The aim is to identify, among 9 crystals of space group Cmm2, a crystal whose minimum direct gap is 1.6 eV within 0.1 eV. Candidates are calculated sequentially with PBE, using CP2K. Earlier calculations give the following values of mean nearest-neighbour distance for the candidates.

| candidate | mean nearest-neighbour distance (Å) |
|---|---|
| Si5GeSn2 | 2.4681 |
| TaCu3Se2S2 | 2.3695 |
| ZrSi2GeO8 | 1.8363 |
| TiSiSn2O8 | 1.9043 |
| HfSi2GeO8 | 1.8328 |
| Zn3CdTe2S2 | 2.5056 |
| Al2In2SbP3 | 2.4998 |
| Si7Ge | 2.3690 |
| WMoO6 | 1.7772 |

The selection relies on a trend seen in earlier results for crystals of space group Cmm2: a larger mean nearest-neighbour distance mostly accompanies a smaller minimum direct gap.

Al2In2SbP3 is calculated first. Its minimum direct gap is 0.4 eV.

With the value too low, the next choice is TiSiSn2O8, whose mean nearest-neighbour distance of 1.9043 Å is smaller. The calculation gives 1.9 eV.

The result is too high. The next candidate therefore has a larger mean nearest-neighbour distance: Si7Ge, at 2.3690 Å, which gives 0.6 eV.

The search concludes with no crystal identified. By the guiding rule and the values obtained in three runs, the mean nearest-neighbour distance of the wanted crystal should lie between 1.9043 Å and 2.3690 Å. Among the candidates not yet tried, none has a mean nearest-neighbour distance in that range. Of the results, TiSiSn2O8 came closest, at 1.9 eV.